Among 8 crystals that contain barium, we look for one whose elastic constant C33 is 107 GPa, allowing 7 GPa. Each candidate's elastic constant C33 is calculated in turn using PET-OMat-S in UPET. Each candidate has already had its mean nearest-neighbour distance calculated, and these earlier results are summarised below.

| candidate | mean nearest-neighbour distance (Å) |
|---|---|
| Ba3NaP (P6_3/mmc) | 3.399 |
| Ba2MnCrO6 (P-3m1) | 2.126 |
| Ba2NbAlO6 (P4/mmm) | 2.164 |
| Ba2HfTe4 (I4/mmm) | 3.005 |
| BaNiS3 (P6_3/mmc) | 2.492 |
| BaGa4Cu3 (P4/mmm) | 2.665 |
| BaNi2SiGe (I4mm) | 2.534 |
| BaSrHf2Pd4Bi4 (R3m) | 2.814 |

Among crystals that contain barium, a larger mean nearest-neighbour distance has mostly gone together with a lower elastic constant C33 in earlier results. This trend, which we apply only within crystals that contain barium, guides our choice. The first candidate is BaNi2SiGe, whose elastic constant C33 comes out at 57 GPa. The value is too low. A smaller mean nearest-neighbour distance should help, so we take Ba2MnCrO6, whose mean nearest-neighbour distance is 2.126 Å, and obtain 236 GPa. On a straight line through the last two points, the target corresponds to a mean nearest-neighbour distance of about 2.420 Å. We therefore take BaNiS3, whose mean nearest-neighbour distance of 2.492 Å is the closest left, and obtain 81 GPa. As this falls short, the next choice is Ba2NbAlO6, whose mean nearest-neighbour distance of 2.164 Å is smaller, and its result is 222 GPa. After four runs, the search stops without finding the crystal it was meant to find. The rule behind the search and the values obtained so far place the wanted mean nearest-neighbour distance between 2.164 Å and 2.492 Å, but no remaining candidate has a mean nearest-neighbour distance in that range. Of the crystals computed, BaNiS3 came closest, with 81 GPa.